The question in this part is which of 15 crystals of space group Fm-3m has a volume per atom of 12.72 Å³, within 0.40 Å³, where the volume per atom is calculated for one candidate at a time with r2SCAN in the unnamed plane-wave code. Each candidate is listed below together with its mean atomic mass, which was known in advance.

\begin{tabular}{lr}
\hline
candidate & mean atomic mass (u) \\
\hline
SnF3 & 43.93 \\
CoSi2 & 38.37 \\
Mg2OsH6 & 27.21 \\
Al2Cu & 39.17 \\
BeBr2 & 56.27 \\
AlCu3 & 54.41 \\
TiSi3 & 33.03 \\
Nb3Ru & 94.95 \\
Cs2PtH6 & 51.88 \\
KRb2TlF6 & 52.84 \\
InSb3 & 120.03 \\
ZrSF6 & 29.66 \\
NiSi2 & 38.29 \\
Ba2TaBiO6 & 76.06 \\
Nb3Sn & 99.36 \\
\hline
\end{tabular}

Among crystals of space group Fm-3m, previous results suggest that when the mean atomic mass is higher, the volume per atom is mostly larger too, so this relation was used to select candidates.

1. Starting with Ba2TaBiO6, the volume per atom comes out as 15.93 Å³.
2. Because the last result is too high, BeBr2 was taken next, as its mean atomic mass of 56.27 u is lower, and the calculation gives 22.64 Å³.
3. This does not fit the rule of thumb, since the result for BeBr2 is further from the target, which means that more than the mean atomic mass is involved, and the search continues. Because the last result is too high, Mg2OsH6 was taken next, as its mean atomic mass of 27.21 u is lower, and the calculation gives 8.15 Å³.
4. The last two results give a straight line that reaches the target at a mean atomic mass of roughly 36.38 u, and NiSi2, whose mean atomic mass of 38.29 u is nearest among those left, gives 13.03 Å³.

That is within the tolerance, which identifies this crystal as the one being searched for.